At what strain along [001] under uniaxial stress does the mean nearest-neighbour distance of Si5Ge (Imm2) reach 2.3649 Å, to within 0.0006 Å? In this example we answer that question with PBEsol calculations in GPAW 26.7.0. Runs are possible at 0, +1, +2 and +3 %, and at no other settings in between or beyond these.

We begin at 0 %, which gives 2.3609 Å. At the moment the value is too low. It helps to recall that stretching a crystal usually moves its atoms apart. Following this, we choose +2 %, and the result is 2.3682 Å. A linear estimate from the last two runs points to about +1.1 %. The nearest setting we can use is +1 %, and it gives 2.3645 Å. This is within the tolerance, so the search ends here.